Which share of Ta replaced by Nb brings the lattice parameter c of Ta2O5 (Cmmm) to 3.8632 Å, within 0.0005 Å? Calculations with PBEsol in Quantum ESPRESSO can answer this. Calculations can only be run at the following settings: 0, 25, 50, 75 and 100 %.

At 25 %, the calculation gives 3.8607 Å. Too low, but with only one run the direction is unknown. A run at 75 % gave 3.8558 Å. This took the value further from the target. A run on the other side, at 0 %, gave 3.8634 Å. This meets the target within the tolerance. The search is complete after three runs.